## Target uniaxial stress of Co6WMo (P-6m2): scan over strain along [11-20] under uniaxial stress

The task was to find the strain along [11-20] under uniaxial stress at which the uniaxial stress of Co6WMo (P-6m2) reached 4.951 GPa, within 0.700 GPa. This was answered with calculations using PBE in VASP. The available settings were -2, -1, +1 and +2 %, and no runs were made at other values.

Starting at -1 %, the calculation returned -3.982 GPa. Because more stretching needs more tensile stress, a value that was too low pointed towards +2 %. The run at +2 % gave 6.891 GPa. From the last two runs, a linear estimate placed the target near +1.5 %. We used the closest available setting, +1 %, and obtained 3.623 GPa. No setting met the requirement. The neighbouring settings +1 % and +2 % gave results on either side of 4.951 GPa, and both were outside the tolerance. +1 % came closest, at 3.623 GPa, and linear interpolation placed the target at roughly +1.4 %.